### Finding the strain along [1-100] under uniaxial stress that gives Mg2GeSnO6 (R3) the minimum direct gap I want

To find the strain along [1-100] under uniaxial stress at which Mg2GeSnO6 (R3) has a minimum direct gap of 3.337 eV (within 0.004 eV), I ran a series of PBEsol calculations with Quantum ESPRESSO 7.5. Only -1.6, -0.8, 0, +0.8 and +1.6 % are available as settings for the runs.

The first run, at 0 %, gives 3.317 eV.

That is lower than wanted. To find out in which direction to move, a second run was done at +1.6 %, with the result 3.230 eV.

The last step went the wrong way, so the next run is on the other side, at -0.8 %, giving 3.337 eV.

That meets the target within the tolerance, so we can stop here.